For ZnSnO3 (R32), the aim is a minimum direct gap of 1.59 eV, within 0.02 eV, and the quantity to be varied is the pressure. The calculations were carried out at the PBEsol level in GPAW. Calculations are, however, available only at 0, 5, 10 and 15 GPa, so the answer must be drawn from these settings alone.

At 0 GPa, the calculation yields 1.28 eV. 10 GPa is taken next, because the first run, made at the outermost setting, returned a value that was too low and so left only one direction open. The value at 10 GPa is 1.50 eV. Taking the last two results to lie on a straight line gives an estimate of about 14.1 GPa, and the run is made at the nearest available setting, 15 GPa. It gives 1.59 eV. The target of 1.59 eV is thereby met to within the tolerance, and the search stops here.

All the runs discussed in this section are collected below, in order of execution.

| pressure (GPa) | minimum direct gap (eV) |
|---|---|
| 0 | 1.28 |
| 10 | 1.50 |
| 15 | 1.59 |